The question here is which biaxial strain in the (0001) plane brings the volume per atom of GaBAsP (R3m) to 17.444 Å³, within 0.050 Å³. We answer it with PBEsol calculations in Quantum ESPRESSO. Runs are possible at -1.2, 0, +1.2 and +2.4 %, and at no other settings.

The search opens at 0 %, with a result of 16.773 Å³. Physics gives a clear hint here, since stretching a crystal usually gives it more volume. As the value so far is too low, the next step is +1.2 %, which yields 17.105 Å³.

The linear estimate from the last two runs is about +2.4 %. The nearest setting to that is +2.4 %, and the run there gives 17.442 Å³. This meets the target of 17.444 Å³ within the tolerance, so no further runs are needed. In all, the search took three runs.